## Finding a target Fermi velocity among crystals that contain cadmium

Among 13 crystals that contain cadmium, one with a Fermi velocity of 1.861 ×10⁵ m/s, within 0.200 ×10⁵ m/s, is sought. Calculations use LAK in VASP, for one candidate at a time. These calculations start from structures relaxed beforehand with PBEsol.

Each candidate is listed below with its known mean atomic mass.

| candidate | mean atomic mass (u) |
|---|---|
| CdCuO2 (P4/mmm) | 51.99 |
| CrCdTeS (P3m1) | 81.02 |
| CdSnAsP (R3m) | 84.25 |
| CdSnTeSe (P4/mmm) | 109.42 |
| ZnCdTe2 (P4/mmm) | 108.25 |
| BaCdSn2 (Amm2) | 121.79 |
| ZnCd2Pt (P4/mmm) | 121.32 |
| LiCdO2 (R-3m) | 37.84 |
| Cd2BiBr (P3m1) | 128.43 |
| HgCdTe2 (P4/mmm) | 142.05 |
| SrCdSn2 (Amm2) | 109.36 |
| CdAgO2 (R-3m) | 63.07 |
| CdSnAsN (R3m) | 80.01 |

Earlier results for crystals that contain cadmium show that those with a higher mean atomic mass mostly have a higher Fermi velocity. This guides the choice of candidate.

1. CdSnTeSe is calculated first. It gives 7.664 ×10⁵ m/s.
2. The result is too high. We turn to a lower mean atomic mass and choose LiCdO2 (37.84 u). It yields 1.954 ×10⁵ m/s.

The crystal matches the target within the tolerance. The search ends.